The aim was to find the strain along [11-20] under uniaxial stress at which the volume per atom of Ga3InTeSe3 (P3m1) reached 27.14 Å³, within 0.02 Å³. This was answered with PET-OMat-S+D3(BJ) calculations in UPET. No runs were possible between or beyond the listed settings, which were 0, +1, +2 and +3 %.

At 0 %, the first run gave 27.00 Å³.

The value so far was too low. Since stretching a crystal usually gives it more volume, the next run used +1 %, which gave 27.13 Å³.

This was within the tolerance, and the search ended after two runs.